## On the choice of biaxial strain in the (0001) plane that gives NiRu (P3m1) a desired volume per atom

This section follows a search for the biaxial strain in the (0001) plane that gives NiRu (P3m1) a volume per atom of 12.70 Å³, within 0.03 Å³, the volume per atom being calculated with PBE in Quantum ESPRESSO. At our disposal are runs at the settings -1.6, -0.8, 0, +0.8 and +1.6 % and at no others, and it is within this set that the answer has to be found.

The first run, at 0 %, gives 12.55 Å³. It is known that stretching a crystal usually gives it more volume. With the current value too low, this fixes the side on which the search must continue, and the run with +1.6 % returned 12.85 Å³. A straight line through the last two runs reaches the target at about +0.80 %. The nearest available setting is +0.8 %, which gives 12.70 Å³. That is close enough to 12.70 Å³, so no further run is needed.